The aim is a density of 6.04 g/cm³ for Cr2Al (I4/mmm), within 0.01 g/cm³, by changing the pressure. Each setting was calculated with r2SCAN, using the unnamed plane-wave code. Keep in mind that we can only run the calculations at 0, 2, 4 and 6 GPa, so the answer has to be one of those settings.

A first run at 0 GPa gives 5.87 g/cm³. The current result is too low, and pressure raises the density. Putting those two together, the next setting to try was 2 GPa. It gave 5.93 g/cm³. A straight line through the last two runs reaches the target at about 5.7 GPa. The nearest setting available is 6 GPa, which gives 6.04 g/cm³. This is close enough to the target of 6.04 g/cm³, and the search ends after three runs.